Problem: at which biaxial strain in the (0001) plane does the volume per atom of Al2AsP (R3m) reach 21.92 Å³, within 0.03 Å³? Calculations with PBEsol in Quantum ESPRESSO 7.5 answer this. The set of settings for which results can be obtained is limited to -1, -0.5, 0, +0.5 and +1 %.

A first calculation at 0 % returns 21.63 Å³.

The value so far is too low. Since stretching a crystal usually gives it more volume, the next run uses +1 %. It gives 21.94 Å³.

The deviation from the target 21.92 Å³ is within the tolerance. The search ends here.